## Search over biaxial strain in the (0001) plane for the strain normal to the plane of CaLi4MgSi2 (R3m)

For CaLi4MgSi2 (R3m), the biaxial strain in the (0001) plane giving a strain normal to the plane of -3.9 %, within 0.5 %, was sought. The runs used PBEsol in VASP. Runs were available for -2, -1, +1 and +2 %, and only for these.

The run at +2 % came first and yielded -6.7 %. The result up to this point was too low, and a crystal that is stretched in a plane usually gets thinner across it. The search accordingly moved to +1 %, where the value was -3.6 %. Since this met the target within the tolerance, the search was complete after two runs. Interpolated between the runs, exactly -3.9 % would have been reached at about +1.10 %.